At which biaxial strain in its plane does the minimum optical phonon frequency of WS2 (single layer) reach 286.92 cm⁻¹, within 0.60 cm⁻¹? We answer this with revPBE calculations in Quantum ESPRESSO. No setting other than -2, -1, 0, +1 and +2 % can be sampled.

The search begins at 0 %, with a result of 283.98 cm⁻¹. Too low, but a single point leaves the direction open, so a second run follows at -2 %. It yields 288.84 cm⁻¹.

From a straight line through the last two runs, the target lies near -1.2 %. Running at the nearest setting, -1 %, yields 286.58 cm⁻¹. No further adjustment is required, as this result meets the tolerance.